Reaching a target minimum direct gap in MgZn2O3 (Imm2) by adjusting the thickness of a film with (010) faces

For MgZn2O3 (Imm2), the aim is a minimum direct gap of 3.39 eV, within 0.03 eV. The thickness of a film with (010) faces is varied, and each setting is calculated with HSE06 in the unnamed plane-wave code. The atomic positions and cell shapes had been optimised with PBE in advance. Calculations are available only at 4.9, 9.8, 14.7 and 19.6 Å.

The initial run is made at 4.9 Å and gives 3.79 eV. The opening run, at an outermost setting, returned a value above the target. All remaining candidates lie on one side of it. The search continues with 9.8 Å, which gives 3.37 eV. This lies within the tolerance of the target, and the search ends.